### Determination of the strain along [0001] under uniaxial stress at which InAlN2 (P3m1) attains a specified minimum direct gap

Which strain along [0001] under uniaxial stress gives InAlN2 (P3m1) a minimum direct gap of 1.600 eV, to a tolerance of 0.020 eV? Runs with HSE06 in the unnamed code settle the question. All structures used here had first been relaxed with PBEsol. Only the settings -3, -1.5, 0, +1.5 and +3 % may be used for the runs.

The initial run is made at -3 % and gives 1.928 eV. At the extreme setting used first, the value was too high. This leaves only the settings on one side to be tried. The run at -1.5 % gives 1.837 eV. A straight line through the last two runs reaches the target at about +2.4 %. The nearest available setting, +3 %, gives 1.470 eV. From the last two runs, a linear estimate puts the target at about +1.4 %. At +1.5 %, the nearest setting to this, the result is 1.608 eV. This falls within the tolerance of the target, so the search ends.